A target electron affinity among films with (11-20) faces

The question is which of 9 films with (11-20) faces reaches an electron affinity of 4.2 eV, with a tolerance of 0.1 eV. HSE06@PBE calculations in GPAW test one candidate at a time. The structures used here had earlier been relaxed with PBEsol. Each candidate's band gap is known from earlier calculations and appears in the following table.

```
candidate         crystal structure    film  band gap (eV)
NaInSe2(11-20)                 R-3m   6.0 Å          1.812
Al2AsP(11-20)                   R3m  17.8 Å          1.656
La2SeO2(11-20)                P-3m1   4.0 Å          3.532
AlGa2As2P(11-20)               P3m1   7.9 Å          1.742
Cd2TeSe(11-20)                  R3m   6.7 Å          2.165
Al2SbP(11-20)                  P3m1   8.2 Å          1.826
GaAlN2(11-20)                  P3m1   9.4 Å          3.616
Mg2AsI(11-20)                   R3m   6.6 Å          2.086
MgSe(11-20)                wurtzite   4.2 Å          4.014
```

Within films with (11-20) faces, band gap and electron affinity mostly move in opposite directions in earlier results, with a larger band gap giving a smaller electron affinity. This guides which candidate comes next. The search starts with Al2SbP(11-20), which gives 3.6 eV. Since the value is too low, Al2AsP(11-20) follows, with its smaller band gap of 1.656 eV. The result is 4.2 eV. It is therefore the crystal that was sought, and no further candidates need checking.